I searched 10 crystals that contain germanium for a band gap of 0.98 eV within 0.20 eV. The band gap of each candidate was computed individually with MS2 in GPAW 26.7.0. The structures used here had previously been relaxed with PBEsol. For all candidates the mean atomic mass is known beforehand, as shown here.

```
candidate,mean atomic mass (u)
Si3Ge (R3m),39.22
Li8SiGeO8 (Amm2),15.79
ZrGeO4 (P4/nbm),37.98
Ti2GeSnO8 (R3m),34.59
TiGe2O6 (C222),32.12
RuGe (CsCl type),86.85
TiGe2 (Fddd),64.38
CaCo2Ge2 (I4/mmm),60.64
SiGeO4 (C2),27.45
SiGeO4 (Pmmm),27.45
```

Earlier results for crystals that contain germanium show that those with a higher mean atomic mass mostly have a smaller band gap, and I used this to guide the choice.

1. I began with Li8SiGeO8, which gave 5.00 eV.
2. To bring the value down, I chose CaCo2Ge2, whose mean atomic mass is higher at 60.64 u. Its result was 0.00 eV.
3. With the result too low, a lower mean atomic mass was called for, and Si3Ge (39.22 u) came next, giving 0.95 eV.

With this result inside the tolerance, this crystal is the one sought, found after three runs.